## Finding the right maximum atomic spin moment among crystals of space group P6_3/mmc

This section looks for a crystal among 10 crystals of space group P6_3/mmc whose maximum atomic spin moment is 4.06 μB, give or take 0.10 μB. Candidates are calculated one by one with PBE+U in VASP. Each candidate's volume per atom has been calculated before, and the values are gathered here.

| candidate | volume per atom (Å³) |
|---|---|
| Zn2CrGaO5 | 11.41 |
| Gd3Y2Zn2 | 27.81 |
| Rb3MnZn2F9 | 15.85 |
| Cs3Mn2F9 | 19.85 |
| Cs2KMn2F9 | 18.75 |
| Rb3Fe2NiF9 | 15.39 |
| Eu2Zn3Ir | 20.76 |
| Zn2CrFeO5 | 11.61 |
| Mn2TlAgO4 | 14.09 |
| GaTlCo4O7 | 12.57 |

For crystals of space group P6_3/mmc, a larger volume per atom has mostly gone along with a larger maximum atomic spin moment in earlier results. That trend guides which candidate to try.

First up is Cs2KMn2F9, which gives 3.95 μB. The value falls short, so we move to Eu2Zn3Ir, with a larger volume per atom of 20.76 Å³, and obtain 6.75 μB. The last two results, joined by a straight line, suggest a volume per atom of about 18.83 Å³. The closest remaining match is Cs3Mn2F9, with 19.85 Å³, giving 3.96 μB. That settles it: this is the crystal the search set out to find.